Selection of a crystal by band gap from single layers

The question is which of 13 single layers has a band gap of 3.36 eV, within 0.10 eV. The band gap is calculated with SCAN in VASP 6.6.1, one candidate at a time. Values of the mean nearest-neighbour distance from earlier calculations are available for all candidates and are given in the table.

```
candidate	mean nearest-neighbour distance (Å)
CaAl2S4	2.29
ZrHfS6	2.33
BiSbTeSe2	2.91
PbCl2	2.90
Mo2Te2SeS	2.52
Sb2Te3	2.91
Bi2Sb2Te4SeS	2.96
ZrS3	2.34
BiAsTeSe2	2.80
GeSb2Te4	2.99
GaS	2.33
CaO	2.34
SnO2	2.09
```

Earlier results for single layers show that those with a larger mean nearest-neighbour distance mostly have a smaller band gap, and this trend guided the choice. The initial candidate, Bi2Sb2Te4SeS, has a calculated band gap of 0.84 eV. This is too low, so a crystal with a smaller mean nearest-neighbour distance is taken next: SnO2, with a mean nearest-neighbour distance of 2.09 Å. It gives 3.32 eV. Its result meets the target of 3.36 eV within the tolerance, which identifies it as the crystal sought.